A series of PET-OMAD-S+D3(BJ) calculations with UPET 0.3.1 was used to identify the pressure at which the mean nearest-neighbour distance of NbP (I4_1md) comes to 2.4732 Å, within 0.0010 Å. Calculations are available only at the following settings: 0, 2, 4 and 6 GPa.

We began at 0 GPa, which yields 2.4898 Å.

It is known that pressure usually brings the atoms closer together. As the value so far was too high, the search moved to 4 GPa, where the result was 2.4737 Å. The result is within the tolerance, so no further runs were required.